**Mean nearest-neighbour distance of WMoTe2S2 (single layer) as a function of biaxial strain in its plane**

To find the biaxial strain in its plane that gives WMoTe2S2 (single layer) a mean nearest-neighbour distance of 2.5019 Å (within 0.0006 Å), we ran a series of PET-OMAD-S calculations in UPET. Only the settings 0, +1, +2 and +3 % can be used here, so any value in between has to be judged from these runs.

Run 1 is at +2 % and yields 2.5052 Å. At this point the result is too high. It is known that stretching a crystal usually moves its atoms apart. Following that, the next run uses 0 %, and the value there is 2.4978 Å.

A linear estimate from the last two runs puts the target near +1.1 %. We run at +1 %, the closest available setting, and get 2.5015 Å. This is acceptably close to the target of 2.5019 Å, so the search is complete.